Finding the pressure that gives Ga2InBN4 (P3m1) a desired band gap

Calculations with PBE0@PBE in GPAW 26.7.0 are used to determine the pressure at which Ga2InBN4 (P3m1) reaches a band gap of 2.79 eV, allowing a deviation of 0.01 eV. The calculations start from crystal structures that had already been relaxed with r2SCAN. Calculations are available only at 0, 4, 8 and 12 GPa, so the answer can be given only in terms of these settings.

The search begins at 0 GPa, where the calculation yields 2.71 eV. The opening run used a setting at the limit of the range, and its value turned out to be too low. This left only one side of the range open, so the search moved on to 8 GPa, where the value was 2.85 eV.

A linear estimate from the two latest runs gives about 4.6 GPa for the target, and the nearest available setting, 4 GPa, produces 2.78 eV. This lies within the tolerance of the target, and the search therefore ends here.